For Ba2ZrTiO6 (Fm-3m), I searched for the biaxial strain in the (001) plane that gives a volume per atom of 13.711 Å³ within 0.040 Å³, using calculations with r2SCAN in the unnamed code. Only -2, -1, 0, +1 and +2 % could be used as settings in my runs.

I started at −2 % and got 13.372 Å³.

Because stretching a crystal usually gives it more volume, and my value was too low, I tried −1 % next and obtained 13.552 Å³.

A straight line through the last two runs reaches the target at about −0.1 %. The nearest setting I could use was 0 %, and it gave 13.736 Å³.

The result is within the tolerance, which ended the search after three runs.